Which of 11 crystals that contain lanthanum has a volume per atom of 14.1 Å³, within 0.6 Å³? The volume per atom is calculated for one candidate at a time with PBE in VASP. Each candidate's mean atomic mass, known in advance, is given below.

```
candidate   structure  mean atomic mass (u)
KLaCl4           R-3m                 53.30
La5CoGe3     P6_3/mcm                107.93
LaY2NbO7         Cmcm                 47.42
LaNiAg          P-6m2                101.82
LaIr2Si2       I4/mmm                115.90
LaTaSi2O8       I-4m2                 42.00
LaScAlBiO6         R3                 51.58
LaMnC2           P4_1                 54.47
LaTiBi2O6        P3m1                 70.07
La2MgNi2       P4/mbm                 83.90
La3Al2FeO9     P4/mmm                 44.70
```

Among crystals that contain lanthanum, a higher mean atomic mass has mostly gone with a larger volume per atom in earlier results. The choice of candidates follows this rule.

1. Calculation begins with KLaCl4, whose volume per atom is 30.9 Å³.
2. Too high, so the search turns to a lower mean atomic mass, choosing La3Al2FeO9 (44.70 u), which gives 11.2 Å³.
3. A straight line through the last two results puts the target at a mean atomic mass of about 45.97 u. Of those left, LaY2NbO7 comes nearest (47.42 u) and gives 13.9 Å³.

This meets the target of 14.1 Å³ within the tolerance, so the crystal is the one looked for.